**Which strain along [100] under uniaxial stress gives YScTa2Ga4As4 (C222) the wanted density?**

The question here is at which strain along [100] under uniaxial stress the density of YScTa2Ga4As4 (C222) reaches 8.639 g/cm³, within 0.008 g/cm³. Calculations with MACE-MPA-0 in MACE answer it. One thing to be aware of is that the setting cannot be varied freely. Runs are possible at -1, 0, +1 and +2 % and at no other values.

Starting at 0 %, the value is 8.687 g/cm³.

The current result is too high, and stretching a crystal usually lowers its density. Putting those two together, the next setting to try was +1 %. It gave 8.635 g/cm³.

This result is within the tolerance, which ends the search.